Identifying, among point defects in crystals that contain silicon, a crystal with a given substitution energy

To find which of 10 point defects in crystals that contain silicon reaches a substitution energy of 0.8 eV to within 0.1 eV, candidates were calculated in turn using PET-OMat-S as implemented in UPET.

The candidates and their change in volume per atom, as known from earlier calculations, are set out below.

| candidate | crystal structure | defect | change in volume (%) |
|---|---|---|---|
| SiGe5Sn2 | I-4 | B-doped, cell of 32 atoms | −2.969 |
| Si6Ge5Sn | P3m1 | Mn-doped, cell of 36 atoms | −0.294 |
| Ba2AgSi3 | Fddd | In-doped, cell of 24 atoms | 2.620 |
| Sr2Ni2SiGe | Pmm2 | As-doped, cell of 24 atoms | −0.376 |
| CoMoSi | half-Heusler | Pb-doped, cell of 24 atoms | 3.466 |
| MgGa2SiN4 | I-42m | Cd-doped, cell of 40 atoms | 2.132 |
| SiSnC2 | P3m1 | Sb-doped, cell of 32 atoms | 2.127 |
| Si9Ge5 | R3m | As-doped, cell of 42 atoms | 0.147 |
| SrSiO3 | cubic perovskite | Sb-doped, cell of 40 atoms | 6.106 |
| Si3Ge3Sn2 | Cm | Ga-doped, cell of 32 atoms | 0.465 |

In earlier results for point defects in crystals that contain silicon, the change in volume per atom and the substitution energy mostly rise together, and this relation guided which candidate came next. The initial candidate, Sb-doped SiSnC2, has a calculated substitution energy of 2.3 eV. As the value is above the target, Mn-doped Si6Ge5Sn is chosen next for its smaller change in volume per atom of −0.294 %, and it gives 1.5 eV. A linear estimate from the two latest results places the target near a change in volume per atom of −2.412 %. The nearest remaining crystal is B-doped SiGe5Sn2 (−2.969 %), which yields 0.8 eV. Its result meets the target of 0.8 eV within the tolerance, which identifies it as the crystal sought.